From 10 films that contain strontium, a crystal with an ionisation energy of 3.38 eV, within 0.10 eV, was sought. Each candidate was calculated individually with PBE in CP2K 2026.2.

For each candidate, the band gap was already available from earlier calculations and is listed here.

```
candidate	crystal structure	film	band gap (eV)
SrCaGe(001)	Pnma	9.2 Å	0.15
Sr2HfO4(010)	Pbam	5.2 Å	2.53
SrZrO3(100)	Pnma	5.9 Å	3.29
Sr2ZrTiO6(100)	I4/m	5.7 Å	3.53
SrTe(110)	rock salt	9.4 Å	1.52
SrI2(001)	Pnma	4.3 Å	3.51
Sr2BrCl3(010)	–	13 Å, Br at the surface	4.43
SrCaAl4Si4(11-20)	–	8 Å, Ca at the surface	0.58
SrCuP(11-20)	P6_3/mmc	4.1 Å	0.92
SrAl2Si2(11-20)	–	8 Å, Sr at the surface	0.51
```

The choice was guided by earlier results for films that contain strontium, in which a larger band gap mostly went with a higher ionisation energy. Starting with SrCaGe(001), we obtained 2.41 eV. The result was too low, so a crystal with a larger band gap was chosen next: SrCuP(11-20), with a band gap of 0.92 eV. It gave 3.38 eV. This value agreed with the target of 3.38 eV within the tolerance, and the crystal was taken as the one sought.